Target: a minimum direct gap of 4.405 eV, with a tolerance of 0.090 eV, from a pool of 12 crystals that contain sulfur. We calculate candidates one by one with PBEsol+D3(BJ) in GPAW. Earlier calculations provide the formation energy for every candidate, listed in the following table.

| candidate | formation energy (eV/atom) |
|---|---|
| Li2Ga2TeS3 (C2) | −0.961 |
| Li2S (antifluorite) | −1.463 |
| Zn2SeS (P3m1) | −0.728 |
| MgPbS2 (R-3m) | −1.088 |
| BeCdSeS (P3m1) | −0.600 |
| Zn4TeSe2S (P3m1) | −0.561 |
| CdHgS2 (P-4m2) | −0.467 |
| Zn2SeS (R3m) | −0.730 |
| Ga2Au2TeS3 (C2) | −0.342 |
| Al4TeSe2S (P3m1) | −0.543 |
| Ga8Te2Se3S3 (P3m1) | −0.498 |
| Ga4TeSeS2 (P3m1) | −0.520 |

For crystals that contain sulfur, earlier results point to a pattern: when the formation energy is higher, the minimum direct gap is mostly smaller. We choose candidates with that in mind. We start with CdHgS2: 0.271 eV. Too low, which points to a lower formation energy. Li2S, at −1.463 eV/atom, gives 4.381 eV. The search stops with this crystal, since it is the one we were looking for.